This search goes through 10 crystals of space group P4mm that contain copper until one reaches a formation energy of -0.4286 eV/atom within 0.0300 eV/atom. Calculations use PBE in Quantum ESPRESSO, one candidate at a time.

Previous calculations provide the volume per atom of every candidate, as listed below.

<table>
<tr><th>candidate</th><th>volume per atom (Å³)</th></tr>
<tr><td>SrHfCu2Sb4</td><td>23.46</td></tr>
<tr><td>MnZnAlCu</td><td>13.20</td></tr>
<tr><td>Li2Cu4BiAsO8</td><td>12.56</td></tr>
<tr><td>TiCoCu2</td><td>12.63</td></tr>
<tr><td>FeCu3Sb2</td><td>16.48</td></tr>
<tr><td>Al2Ni2CuPt</td><td>12.68</td></tr>
<tr><td>InCuO2</td><td>13.15</td></tr>
<tr><td>Sc2Cu3Ru3C2</td><td>13.24</td></tr>
<tr><td>CoCu2Ag3</td><td>14.72</td></tr>
<tr><td>Al3FeNi3Cu</td><td>11.80</td></tr>
</table>

Among crystals of space group P4mm that contain copper, a larger volume per atom has mostly gone with a higher formation energy in earlier results. The search uses this to pick candidates.

1. The search begins with FeCu3Sb2, whose formation energy is 0.1313 eV/atom.
2. That is too high, so a crystal with a smaller volume per atom comes next: Al3FeNi3Cu, with a volume per atom of 11.80 Å³. It gives -0.4130 eV/atom.

With this result, the sought crystal is found and the search is complete.